At what pressure does the Fermi velocity of HfTe2 (CdI2 type) reach 4.14 ×10⁵ m/s, to within 0.02 ×10⁵ m/s? We answer this with rev-vdW-DF2 calculations in CP2K 2026.2. Since calculations could be done at 0, 0.5, 1 and 1.5 GPa only, the question must be answered among these values.

The search opens with a run at 0 GPa, which gives 3.93 ×10⁵ m/s. Too low at the outermost setting: the remaining candidates all lie on one side. Moving to 0.5 GPa, we obtain 4.03 ×10⁵ m/s. Fitting a straight line to the last two runs puts the target at about 1.05 GPa. We take 1 GPa, as close as we can get, and find 4.14 ×10⁵ m/s. That is close enough to 4.14 ×10⁵ m/s, and the search stops after three runs.